Selecting one of the crystals with the Heusler structure by minimum optical phonon frequency

I looked among 9 crystals with the Heusler structure for a minimum optical phonon frequency of 143 cm⁻¹, within 6 cm⁻¹. The minimum optical phonon frequency was calculated for one candidate after another, with PBE in VASP 6.6.1.

The known mean atomic mass of the candidates is as follows.

```
candidate,mean atomic mass (u)
Mg2AgAu,88.36
FeCo2Ge,61.59
LiMg2Pt,62.66
AgAuHg2,176.50
Ba2AgSb,126.07
Sc2AgAu,98.69
MgFeCo2,49.50
TiRe2Mo,129.06
VCo2Si,49.22
```

I relied on a trend seen in earlier results for crystals with the Heusler structure: where the mean atomic mass is higher, the minimum optical phonon frequency mostly falls.

For the first candidate, MgFeCo2, the minimum optical phonon frequency is 188 cm⁻¹. That is too high, so I turned next to a crystal with a higher mean atomic mass: Mg2AgAu, whose mean atomic mass is 88.36 u. It gives 75 cm⁻¹. A straight line through the last two results puts the target at a mean atomic mass of about 64.98 u. Of the remaining candidates, LiMg2Pt comes closest (62.66 u), and it gives 154 cm⁻¹. I made three runs in total and did not find the crystal I was looking for. By the rule behind the search and the values obtained, its mean atomic mass should lie between 62.66 u and 88.36 u. None of the candidates left untried falls in that window. The nearest value came from LiMg2Pt, with 154 cm⁻¹.